This section describes a search for the strain along [001] under uniaxial stress at which the calculated c-axis lattice thermal conductivity at 300 K of Ba2SnO4 (I4/mmm) equals 3.4 W/(m K) within 0.1 W/(m K). All runs used PBEsol as implemented in VASP. Runs are available at -0.8, 0, +0.8 and +1.6 % and at no other settings.

At 0 %, the calculated value is 3.8 W/(m K). The value is too high. A further run at −0.8 % was needed to determine the direction of the trend, and gives 4.1 W/(m K). The last two values, joined by a straight line, point to about +1.07 %. Since +0.8 % is the closest available setting, it was used next and gives 3.4 W/(m K). This meets the target within the tolerance, and the search is therefore complete.